## Tuning the band gap of ZnS (P6_3mc) through the pressure

The aim is to find the pressure at which the band gap of ZnS (P6_3mc) reaches 2.277 eV within 0.010 eV. Each run uses PBE+D4 in VASP 6.6.1. The geometries used here come from an earlier relaxation with PBE. Only the settings 0, 1.5, 3 and 4.5 GPa are available for calculation.

Starting at 0 GPa, the result is 2.031 eV. A value that is too low at the end of the range leaves only one direction open. This was the case for the first run. The next run used 3 GPa. The calculation gave 2.205 eV. A linear estimate gives about 4.2 GPa. The nearest setting that can be used is 4.5 GPa. It gives 2.283 eV. This is within the tolerance. The search is complete.